### A screen of crystals of space group P6_3mc for a chosen band gap

We have 8 crystals of space group P6_3mc. We want one whose band gap is 2.148 eV, give or take 0.050 eV. The band gap comes from GLLB-SC calculations in GPAW, one crystal after another. Before these calculations, the structures had been relaxed with PBE+D3(BJ). We already have the mean atomic mass for all candidates. They are listed here.

| candidate | mean atomic mass (u) |
|---|---|
| GaS | 50.9 |
| GaTe | 98.7 |
| WTeS | 114.5 |
| GaInSe2 | 85.6 |
| SnS2 | 60.9 |
| GaSe | 74.3 |
| HfS2 | 80.9 |
| WSeS | 98.3 |

Among crystals of space group P6_3mc, earlier results link mean atomic mass and band gap: those with a higher mean atomic mass mostly have a smaller band gap. This helps us pick.

For HfS2, the first candidate, the band gap is 1.967 eV. Below the target. Next candidate: SnS2, with a lower mean atomic mass of 60.9 u. Result: 2.120 eV. That matches the target. The search stops here.